# Among crystals that contain cadmium: finding a crystal with a given band gap

The task was to find a crystal with a band gap of 3.52 eV, within 0.07 eV, among 16 crystals that contain cadmium. Calculations used HSE06 in VASP, one crystal after another. Before these calculations, the structures were relaxed with r2SCAN. For each candidate, the mean atomic mass was known in advance. The table gives it.

| candidate | structure | mean atomic mass (u) |
|---|---|---|
| HgCdTe2 | Cm | 142 |
| CdHgSn2Se2 | Pccm | 118 |
| Zn2CdC3N6 | C2/m | 30 |
| BeCdTeSe | Pmm2 | 82 |
| CdAg2SiTe4 | I-42m | 108 |
| Zn2CdSe3 | P3m1 | 80 |
| NaCdSb | Pnma | 86 |
| Cd4HgTe2Se3 | Cm | 114 |
| In4CdP4Se | R3m | 77 |
| CdCu2SiTe4 | Aem2 | 97 |
| CdCu2SnSe4 | I-42m | 84 |
| AlCd2AgSe4 | Amm2 | 84 |
| CdAu2GeTe4 | Amm2 | 136 |
| CdGeAs2 | Aem2 | 84 |
| Mg2Cd2TeS3 | R3m | 62 |
| MgCdTeS | P3m1 | 74 |

For crystals that contain cadmium, earlier data linked mean atomic mass and band gap. A higher mean atomic mass mostly came with a smaller band gap. That guided which candidate we tried.

The search began with NaCdSb, which gave 0.66 eV. Too low. The next candidate needed a lower mean atomic mass. Zn2CdC3N6 had 30 u and gave 3.49 eV. That result lay within the tolerance. This was the crystal looked for, found after two runs.